The question here is which of 10 films that contain silicon has a work function of 4.80 eV, within 0.04 eV. The work function is calculated with r2SCAN in VASP, one candidate at a time.

From earlier calculations, the mean nearest-neighbour distance of each candidate is already known. Here they are:

| candidate | crystal structure | film | mean nearest-neighbour distance (Å) |
|---|---|---|---|
| SrAuSi3(100) | I4mm | 6.6 Å | 2.65 |
| WMoSi3Ge(010) | Amm2 | 6.8 Å | 2.54 |
| Co2NiSi6(11-20) | P-3m1 | 3.8 Å | 2.27 |
| PdPtSi2(010) | Pmn2_1 | 11.1 Å | 2.41 |
| WSi2(110) | I4/mmm | 6.8 Å | 2.53 |
| Ni2SiGe(001) | P2_1/m | 5.7 Å | 2.28 |
| BaSi2(10-11) | CdI2 type | 11.6 Å | 2.71 |
| Co2SiGe(001) | P2_1 | 17.9 Å | 2.30 |
| Ni2MoSi3(11-20) | R3m | 7.5 Å | 2.30 |
| PtIrSi2(100) | Pmn2_1 | 5.3 Å | 2.35 |

What helps here is that, for films that contain silicon, earlier results show a larger mean nearest-neighbour distance mostly going with a smaller work function. I picked candidates on that basis.

1. Starting with BaSi2(10-11), the result was 2.96 eV.
2. The value is too low, so the next choice was Co2NiSi6(11-20), whose mean nearest-neighbour distance is smaller at 2.27 Å. It came out at 4.78 eV.

That matches the target of 4.80 eV within the tolerance, so this is the crystal I was looking for. It took two runs to find it.